**Finding the pressure at which AlGaIn2S6 (P-6m2) reaches a target lattice parameter a**

To locate the pressure at which AlGaIn2S6 (P-6m2) attains a lattice parameter a of 3.9887 Å within 0.0010 Å, we performed PBE calculations in VASP 6.6.1 at several settings. Only the settings 0, 0.5, 1 and 1.5 GPa are admissible in the runs, which means that the search proceeds over these values alone.

We begin at 0 GPa, where the calculation yields 3.9968 Å. As the current result is too high and pressure usually shortens the lattice parameters, the search continues on the side this indicates, with 0.5 GPa. That run gives 3.9880 Å.

That is close enough to the target, so the search stops at this point, having taken two runs. Interpolation between the results places the exact value of 3.9887 Å at about 0.460 GPa.